We look for a density of 10.1 g/cm³, within 0.2 g/cm³, among 12 crystals that contain cobalt. The density is calculated with PBE in the unnamed code, one candidate at a time.

Each candidate comes with a known mean atomic mass, listed here:

```
candidate      structure  mean atomic mass (u)
TiCo6Si3Sn3         P3m1                 64.76
AlCo2O4           spinel                 29.83
V3Ga2Co3N2         P-4m2                 49.71
Co4Si3Ge              R3                 49.08
Hf4Co7Ge6          Im-3m                 91.90
TiCo3Ru3Mo            Pm                 77.98
FeCoPt2            F-43m                126.23
CoNiPd2O4           C2/m                 49.31
CoPdO2              R-3m                 49.34
TiNbCo4            F-43m                 62.75
Ti4CoNi2IrSi4         Pm                 56.03
MnCoRu2             Imm2                 79.00
```

Earlier results for crystals that contain cobalt link the two properties: a higher mean atomic mass mostly comes with a higher density. This holds for crystals that contain cobalt, and we use it to guide the choice.

1. The first candidate is Hf4Co7Ge6. Its density comes out as 10.7 g/cm³.
2. The result is too high. We move to a lower mean atomic mass and take MnCoRu2 (79.00 u). It gives 10.2 g/cm³.

So the search ends here, after two runs. This is the crystal we wanted.